Adjusting thickness of a film with (110) faces to reach a target mean nearest-neighbour distance in InAs (rock salt)

This search finds the thickness of a film with (110) faces that brings the mean nearest-neighbour distance of InAs (rock salt) to 2.6002 Å, with a tolerance of 0.0090 Å. All runs were done with PET-MAD-S 1.6 in UPET. Keep in mind that the calculations are available at 4, 8, 12 and 16 Å and at no other settings.

We start at 12 Å. This gives 2.7499 Å. Too high. One run is not enough to know which way to go, so the next run is at 4 Å. It gives 2.5976 Å. This falls inside the tolerance, so no further runs are needed. In total the search took two runs.